The aim here is to find the pressure for which Ge2BiSb3Te8 (Cm) has a density of 6.84 g/cm³, to within 0.03 g/cm³. Calculations were carried out with VASP at the r2SCAN level. Runs are available at 0, 1, 2, 3 and 4 GPa and at no other settings.

At 0 GPa, the calculated value is 6.63 g/cm³. The value obtained so far is too low. Since pressure raises the density, the next run was made at 2 GPa, which gives 7.00 g/cm³. A linear estimate based on the last two points places the target near 1.1 GPa. We therefore ran at 1 GPa, the closest setting available, and obtained 6.84 g/cm³. With the target of 6.84 g/cm³ now matched within the tolerance, the search ends after three runs.